# Locating a target effective electron mass within a set of crystals that contain silicon

The aim was to identify, among 10 crystals that contain silicon, a crystal whose effective electron mass is 0.487 mₑ to within 0.030 mₑ, with each candidate calculated in turn by rev-vdW-DF2 in CP2K. Earlier calculations provide the minimum direct gap for every candidate, as summarized below.

| candidate | minimum direct gap (eV) |
|---|---|
| SiS2 (C222_1) | 2.6 |
| SiGe2 (I-4m2) | 0.6 |
| SiC (wurtzite) | 4.1 |
| SiS2 (Ibam) | 2.9 |
| SiSnSe2S2 (P2/m) | 0.7 |
| SiSnP2 (R3m) | 1.2 |
| Mg2SiSnAs4 (I-4) | 0.8 |
| ZrSiC2 (R3m) | 1.0 |
| SiO2 (I4/mcm) | 5.2 |
| SiSe2 (C222_1) | 1.7 |

In earlier results for crystals that contain silicon, crystals with a larger minimum direct gap mostly had a larger effective electron mass as well, which guides the selection here. For the first candidate, SiC, the calculation gives 0.350 mₑ. Being too low, this led us to a candidate with a larger minimum direct gap, namely SiO2 (5.2 eV), for which the calculation gives 0.461 mₑ. With this result, the search has found the crystal it was looking for, after two runs.